Finding the strain along [0001] under uniaxial stress at which WSiC2 (R3m) reaches a chosen volume per atom

The task in this exercise is to find the strain along [0001] under uniaxial stress that brings the volume per atom of WSiC2 (R3m) to 11.64 Å³, to within 0.01 Å³, using PBEsol as implemented in GPAW. Calculations are available only at the following settings: 0, +0.75, +1.5 and +2.25 %.

The first run, at +2.25 %, gives 11.69 Å³.

The value so far is too high. Because stretching a crystal usually gives it more volume, the next setting should lie on the side this indicates, so we try +1.5 %. It gives 11.64 Å³.

Since this result is within the tolerance of the target, no further run is needed.